The task is to locate the thickness of a film with (10-10) faces at which TaSiC2 (P6_3mc) reaches a surface energy of 1.550 J/m², with a tolerance of 0.008 J/m². Calculations were done with PBE in GPAW. Runs are available only at 5.6, 8.4, 11.1 and 13.9 Å.

First, at 11.1 Å: 1.524 J/m². Since the value is too low and the direction is not yet known, a second run was made at 13.9 Å. It gives 1.499 J/m². The value moved away from the target. At 8.4 Å, on the other side, it is 1.553 J/m². Since this is within tolerance, the search ends after three runs.